**Search over biaxial strain in the (010) plane for a chosen minimum direct gap of AlGa3O6 (Cm)**

The aim was to find the biaxial strain in the (010) plane at which the minimum direct gap of AlGa3O6 (Cm) reached 2.754 eV, within 0.010 eV. This was determined by calculations with PBEsol in VASP. At no setting other than -1, 0, +1 and +2 % was a run possible.

A first calculation at 0 % yielded 2.681 eV. Because the value was too low and the direction of change was not yet known, +1 % was tried next, with a result of 2.586 eV. A linear estimate from the last two runs gave about -0.8 %, and the calculation was therefore made at -1 %, the nearest setting, yielding 2.761 eV. With this value inside the tolerance, the search was complete after three runs.

A record of all runs, kept in the order in which they were made, follows.

```
strain (%)  minimum direct gap (eV)
0                             2.681
1                             2.586
-1                            2.761
```